Looking through crystals of two elements for the right bulk modulus

I went looking among 14 crystals of two elements for one with a bulk modulus of 177.89 GPa (tolerance 6.00 GPa), running GPAW with PBE on one candidate after another.

Earlier calculations give the volume per atom for each candidate, as follows:

| candidate | volume per atom (Å³) |
|---|---|
| CeS (rock salt) | 23.05 |
| TaW (CsCl type) | 17.04 |
| Mn3Al (Fm-3m) | 11.70 |
| FeSe2 (Pnnm) | 16.72 |
| SnC3 (P-4m2) | 10.37 |
| NiAs2 (fluorite) | 16.82 |
| YSe (rock salt) | 23.93 |
| CrSi2 (P6_422) | 11.94 |
| PtSi (CsCl type) | 14.64 |
| GeTe (rock salt) | 27.02 |
| LuGa3 (Cu3Au type) | 18.74 |
| ScAl2 (cubic Laves) | 18.20 |
| GeS (rock salt) | 19.94 |
| BaCl2 (fluorite) | 33.56 |

The choice was guided by earlier results on crystals of two elements: those with a larger volume per atom mostly have a lower bulk modulus.

I started with ScAl2, whose bulk modulus came out at 88.47 GPa.

That was too low. I tried SnC3 next, with a volume per atom of 10.37 Å³, which is smaller, and found 198.79 GPa.

A straight line through the last two results puts the target at a volume per atom of about 11.85 Å³. Of the crystals left, CrSi2 comes nearest (11.94 Å³), and it gave 201.53 GPa.

With CrSi2 I ended up further from the target, which the rule of thumb didn't predict. Other factors besides volume per atom must matter. I kept going. Since the result is above the target, a crystal with a larger volume per atom comes next. PtSi, at 14.64 Å³, gives 182.47 GPa.

So this one fits, and I did not need to look further.